Shortest interatomic distance of WC (P-6m2) as a function of biaxial strain in the plane normal to [001]

The question addressed here is at which biaxial strain in the plane normal to [001] the shortest interatomic distance of WC (P-6m2) comes to 2.223 Å within 0.002 Å. Calculations with r2SCAN in the unnamed plane-wave code provide the answer. Runs can be carried out at 0, +0.5, +1, +1.5, +2, +2.5 and +3 %, and at no other setting.

A first calculation at 0 % yields 2.199 Å. The value obtained so far is too low. Since stretching a crystal usually moves its atoms apart, the next run uses +1.5 %, which gives 2.214 Å.

The last two runs, joined by a straight line, point to roughly +2.40 %. At +2.5 %, the closest setting that can be used, the result is 2.224 Å. This satisfies the tolerance, which concludes the search.

All runs described above appear in the table below, in the order of their execution.

| strain (%) | shortest distance (Å) |
|---|---|
| 0 | 2.199 |
| 1.5 | 2.214 |
| 2.5 | 2.224 |